The density of states near the Fermi level of YIr (CsCl type) is to be brought to 0.656 states/eV per atom, with a tolerance of 0.020 states/eV per atom, by varying the share of Ir replaced by Ag. All values are obtained from LDA (VWN) calculations in FLEUR MaX-R8.1. The geometries were taken from an earlier relaxation carried out with PBEsol. Only a limited set of settings is available for the calculations, namely 0, 33.3, 66.7 and 100 %.

At 100 %, the calculation yields 0.818 states/eV per atom. At the first setting, which lies at one end of those available, the value is too high. It follows that the next candidate is 33.3 %. This run gives 0.464 states/eV per atom. If the last two points are joined by a straight line, the target is met at roughly 69 %. At 66.7 %, the nearest setting that can be used, the result is 0.645 states/eV per atom. The target of 0.656 states/eV per atom is thus met within the tolerance, and the search is complete after three runs.